We sought to identify which of 8 crystals of three elements has a volume per atom of 10.06 Å³, to within 0.60 Å³, by calculating the volume per atom of one candidate at a time with RPBE+U in VASP. For each candidate the mean atomic mass is already available, and the values are listed below.

| candidate | mean atomic mass (u) |
|---|---|
| DyPtBi (half-Heusler) | 188.85 |
| LuPtBi (half-Heusler) | 193.01 |
| ZnCO3 (R-3c) | 25.08 |
| ZnSiN2 (R3m) | 30.37 |
| CuScO2 (P4/mmm) | 35.12 |
| HfSnO4 (R-3m) | 60.20 |
| AlCuO2 (P4mm) | 30.63 |
| LaPtBi (half-Heusler) | 180.99 |

For crystals of three elements, previous calculations indicate that those with a higher mean atomic mass mostly also have a larger volume per atom, and the next candidate was chosen on this basis.

For the first candidate, LaPtBi, the calculation gave 28.89 Å³.

The result lies above the target. The next candidate, ZnCO3, has a lower mean atomic mass (25.08 u) and gave 9.68 Å³.

As the value lies within the tolerance, this is the crystal sought, found after two runs.